We look for an ionisation energy of 5.6 eV, within 0.1 eV, among 9 films that contain aluminium. Each candidate gets its own PBE calculation in VASP 6.6.1. For each candidate, the mean nearest-neighbour distance is known from earlier calculations. The table shows these values.

<table>
<tr><th>candidate</th><th>crystal structure</th><th>film</th><th>mean nearest-neighbour distance (Å)</th></tr>
<tr><td>ScAlO3(001)</td><td>C2/m</td><td>12.8 Å</td><td>1.9330</td></tr>
<tr><td>AlGaPN(11-20)</td><td>P3m1</td><td>7.1 Å</td><td>1.9828</td></tr>
<tr><td>AlGaSbAs(11-20)</td><td>R3m</td><td>4.2 Å</td><td>2.4874</td></tr>
<tr><td>AlGa2Sb2As(100)</td><td>Imm2</td><td>8.6 Å</td><td>2.5798</td></tr>
<tr><td>Al3In2Sb4As(11-20)</td><td>R3m</td><td>8.9 Å</td><td>2.6682</td></tr>
<tr><td>AlGaBiSb(11-20)</td><td>R3m</td><td>4.5 Å</td><td>2.6812</td></tr>
<tr><td>Al3GaAs3P(11-20)</td><td>R3m</td><td>10.0 Å</td><td>2.4234</td></tr>
<tr><td>Al2PN(11-20)</td><td>R3m</td><td>3.4 Å</td><td>1.9336</td></tr>
<tr><td>AlGa4Sb5(11-20)</td><td>R3m</td><td>4.4 Å</td><td>2.6457</td></tr>
</table>

The choice is guided by earlier results. For films that contain aluminium, a larger mean nearest-neighbour distance mostly means a lower ionisation energy.

AlGaPN(11-20) is calculated first and gives 5.4 eV. The result is below the target, so we pick a crystal with a smaller mean nearest-neighbour distance. This is ScAlO3(001), with 1.9330 Å. It yields 6.0 eV. By a linear estimate, the target corresponds to a mean nearest-neighbour distance of about 1.9662 Å. Among those left, Al2PN(11-20) (1.9336 Å) is closest. The calculation gives 5.9 eV. The search ends without a match. The results so far and the search rule place the wanted mean nearest-neighbour distance between 1.9336 Å and 1.9828 Å. None of the untried candidates falls in that range. The closest result was 5.4 eV, for AlGaPN(11-20).